This example searches 16 single layers for an ionisation energy of 5.917 eV, within 0.100 eV. Using CP2K with PBE, we calculate the candidates one by one. The crystal structures were relaxed beforehand with PBE+D3(BJ), a different method from the one used for these values.

The table below lists the band gap of each candidate, taken from earlier calculations.

```
candidate    band gap (eV)
HfPt2S6               1.34
YScCl6                4.10
WMo2S6                1.72
TaVO5                 1.91
HfPt2Se6              0.77
CdMoTeO6              3.29
MoSe2                 1.57
Hf2TiSnS8             0.67
WS3                   1.14
HfIN                  0.99
Re3Te2Se2Br           0.79
WMoS4                 1.80
Ta2Se5                0.80
Re3S4Cl               1.57
ZrHfSe4               0.42
NbIBrO                0.79
```

The choice is guided by earlier results for single layers. In these, a larger band gap mostly comes with a higher ionisation energy.

The search starts with HfIN, which gives 5.018 eV. Below the target: a larger band gap is needed, and WMo2S6, at 1.72 eV, gives 5.847 eV. Since the result lies within the tolerance of the target, this is the crystal we were searching for.